Using VASP with rev-vdW-DF2, a series of runs for AlB4N5 (Cm) was made to locate the pressure that gives a lattice parameter a of 9.53 Å to within 0.02 Å. At 0, 4, 8 and 12 GPa, and at no other setting, runs could be performed.

At 4 GPa, the initial value is 9.66 Å.

The value obtained so far is too high. Since pressure usually shortens the lattice parameters, the next run uses 12 GPa, which gives 9.37 Å.

A linear estimate from the last two points puts the target near 7.6 GPa, so the next run is at 8 GPa, the closest available setting. It yields 9.52 Å.

With this value inside the tolerance, the search is complete.